**Selecting from crystals of space group Cmcm that contain nitrogen by volume per atom**

Which of 12 crystals of space group Cmcm that contain nitrogen has a volume per atom of 12.582 Å³, within 0.200 Å³? We calculate the volume per atom one candidate at a time with PBEsol in Quantum ESPRESSO.

We list the known mean atomic mass for each candidate here.

```
candidate,mean atomic mass (u)
Ta3N5,77
Mg3VN3,24
NiCN2,25
FeCN2,24
Ti2NbN3,38
LiTi2N3,24
V3GeN,48
VPb3N3,102
Nb3N5,44
Ti3N2O3,27
LaCN2F,40
Sc2InN3,41
```

Since earlier results for crystals of space group Cmcm that contain nitrogen mostly pair a higher mean atomic mass with a larger volume per atom, we choose candidates accordingly. Our first calculation, for FeCN2, yields 9.645 Å³. The value is too low, and V3GeN, having a higher mean atomic mass of 48 u, is therefore examined. It gives 11.533 Å³. The result is below the target. Next is Ta3N5, with a higher mean atomic mass of 77 u, giving 12.678 Å³. This is the crystal we were after, which completes the search.